This brief searches 12 crystals of three elements for one whose band gap is 2.044 eV, to within 0.100 eV. Each candidate is calculated in turn with G0W0@PBE, using VASP. The crystal structures had been relaxed with PBE before these calculations. Each candidate is listed here with its mean atomic mass, which needs no new calculation.

```
candidate            mean atomic mass (u)
Be4SeS3 (P-43m)                        26
ZnHF (half-Heusler)                    28
NaLiCl2 (P4/mmm)                       25
InAlN2 (P4/mmm)                        42
BaLiP (P-6m2)                          58
InB2N3 (Cm)                            30
Al2GaAs3 (I-4m2)                       58
GaInN2 (Cm)                            53
Mg4HfN4 (P-43m)                        37
Ga6AsP5 (Pmm2)                         54
Al2GaSb3 (P3m1)                        81
TaAlO4 (P-4m2)                         45
```

Within crystals of three elements, those with a higher mean atomic mass have mostly shown a smaller band gap in earlier results, and this guides the search.

1. We start with Al2GaAs3, which gives 1.905 eV.
2. To bring the value up, the search moves to a lower mean atomic mass. With 54 u, Ga6AsP5 is chosen, and it gives 1.967 eV.

The search is complete. The 1.967 eV found for Ga6AsP5 lies within the tolerance.